Goal: find the biaxial strain in the (0001) plane at which CrSi2 (P6_422) has a minimum direct gap of 0.60 eV (±0.01 eV). All runs used PBE in VASP 6.6.1. Runs are only available at -2.25, -1.5, -0.75 and 0 %.

Starting at 0 %: 0.52 eV.

-1.5 % comes next, because the first run sat at the limit of the settings and fell short, leaving only one side. It gives 0.61 eV. That is within the tolerance, so the search stops here.